### Matching a target effective electron mass within a set of crystals that contain selenium

Among 8 crystals that contain selenium, one with an effective electron mass within 0.005 mₑ of 0.113 mₑ is sought. Calculations are performed with PBEsol+D3 in SIESTA 5.4.2 for a single candidate at a time. The geometries were taken from an earlier relaxation with PBE+D3(BJ).

The candidates and their band gap, as known from earlier calculations, are given in the table below.

\begin{tabular}{lrr}
\hline
candidate & structure & band gap (eV) \\
\hline
Se8S & P1 & 0.5 \\
Ga4Se3S & P-6m2 & 0.8 \\
Se5S4 & P1 & 0.9 \\
In2SeS & P-3m1 & 0.5 \\
Sn3Se2S4 & P-1 & 0.8 \\
BiSbTeSe2 & R-3m & 0.3 \\
Al2Tl2Se3S & P3m1 & 0.6 \\
Ga8TeSe7 & P3m1 & 0.5 \\
\hline
\end{tabular}

In earlier results for crystals that contain selenium, the crystals with a larger band gap mostly also have a larger effective electron mass. The search makes use of this.

For Sn3Se2S4, the first candidate, the effective electron mass comes out as 0.337 mₑ.

This is too high, so a crystal with a smaller band gap is taken next. The choice is BiSbTeSe2, with a band gap of 0.3 eV, and it gives 0.111 mₑ.

BiSbTeSe2 meets the target with 0.111 mₑ, after two runs.